Which of 8 crystals that contain oxygen has a mean nearest-neighbour distance of 1.729 Å, within 0.010 Å? Candidates are calculated one by one with PBE in VASP. Available beforehand: mean atomic mass for every candidate.

| candidate | mean atomic mass (u) |
|---|---|
| AlTlBi2O6 (P4/mmm) | 74.5 |
| IrBiO3 (P4mm) | 89.8 |
| MnPbO3 (P6_3/mmc) | 62.0 |
| HfSiO4 (Pmc2_1) | 45.1 |
| BaSr2Ru3O9 (Cmmm) | 50.7 |
| DyBi2BrO4 (P4/mmm) | 90.5 |
| YAgTeO (P3m1) | 85.1 |
| Ba2LiReO6 (Fm-3m) | 56.4 |

The choice follows a trend seen before in crystals that contain oxygen. A higher mean atomic mass there mostly means a larger mean nearest-neighbour distance.

Starting point AlTlBi2O6, result 2.099 Å. The result is above target, so HfSiO4, with a lower mean atomic mass of 45.1 u, is next. It gives 1.734 Å. This crystal meets the target within tolerance. The search stops here.